Data on crystals that contain germanium: selection by effective electron mass

Which of 12 crystals that contain germanium has an effective electron mass of 0.295 mₑ, within 0.020 mₑ? The effective electron mass is calculated for one candidate at a time, with r2SCAN+D3(BJ)-ATM in the unnamed plane-wave code. The geometries were taken from an earlier relaxation with r2SCAN. The minimum direct gap of each candidate, known from earlier calculations, is listed in the following table.

```
candidate   structure  minimum direct gap (eV)
Sc2SiGeO7          Cm                    5.181
Si5GeN8           I-4                    4.469
La2SiGeO7          Cm                    4.947
Si2GeSnO8          P1                    3.920
Ca4GeN4        P2_1/c                    1.840
ScGaSiGeO7         P1                    4.660
In2SiGeO7          Cm                    3.194
Al2SiGeO7          Cm                    4.551
BeAg2GeS4         I-4                    1.963
Ga2SiGeO7          Cm                    3.573
Ge2SiN4            Cc                    3.280
Mg2GeSnO6        C2/m                    3.202
```

The choice was guided by earlier results for crystals that contain germanium, in which the effective electron mass is mostly larger where the minimum direct gap is larger. The first candidate is Si5GeN8, and its effective electron mass comes out as 0.670 mₑ. The last value lies above the target. Moving to a smaller minimum direct gap, Ga2SiGeO7 (3.573 eV) is calculated, and 0.347 mₑ is obtained. The straight line through the two latest results indicates a minimum direct gap of about 3.429 eV. Among those left, Ge2SiN4, at 3.280 eV, is nearest. It yields 0.304 mₑ. The target 0.295 mₑ is thereby met, so this crystal was taken as the one looked for.